Screening crystals that contain aluminium for a crystal with a given formation energy

Using SevenNet-l3i5 in SevenNet 0.13.0, we compute the formation energy of 12 crystals that contain aluminium one by one until a candidate reaches -3.4062 eV/atom within 0.1000 eV/atom.

The candidates and their known mean atomic mass are as follows.

| candidate | structure | mean atomic mass (u) |
|---|---|---|
| Ti2AlRu3 | P4/mmm | 70.99 |
| Al2In3Sb3As2 | Imm2 | 91.35 |
| Al4Co2NiIr | Pmm2 | 59.59 |
| AlGaIn2Sb4 | Pmm2 | 101.67 |
| Al4Ni3 | C2/m | 40.57 |
| Al2CoNi | Cm | 42.90 |
| YAl2InO6 | R32 | 35.37 |
| Sc3AlO6 | R3 | 25.78 |
| Al4NiAg2Ir | Pmm2 | 71.82 |
| TiAl3N4 | P-43m | 23.11 |
| Al7Co4Ir | Pmmm | 51.40 |
| Al3W | I4/mmm | 66.20 |

Earlier results for crystals that contain aluminium show that those with a higher mean atomic mass mostly have a higher formation energy, and this guides the choice of candidates.

The first candidate is Al3W, whose formation energy comes out at -0.2362 eV/atom.

To bring the value down, we move to Sc3AlO6, which has a lower mean atomic mass (25.78 u). Its result is -3.3520 eV/atom.

With this result inside the tolerance, the search identifies this crystal and concludes after two runs.